### Ga2S3 (Imm2): finding the pressure that gives a chosen density

For Ga2S3 (Imm2), the density depends on the pressure. Runs with WC in SIESTA are used to find where it equals 4.126 g/cm³, within 0.020 g/cm³. The available runs are limited to 0, 2, 4 and 6 GPa.

We begin at 0 GPa. The result is 3.683 g/cm³.

At this stage the value is too low. Because pressure raises the density, the search moves to 2 GPa. The result is 3.855 g/cm³.

By a linear estimate, the target lies at about 5.2 GPa. The closest setting we can use is 6 GPa, which gives 4.123 g/cm³.

The result falls within the tolerance around the target. The search is complete after three runs.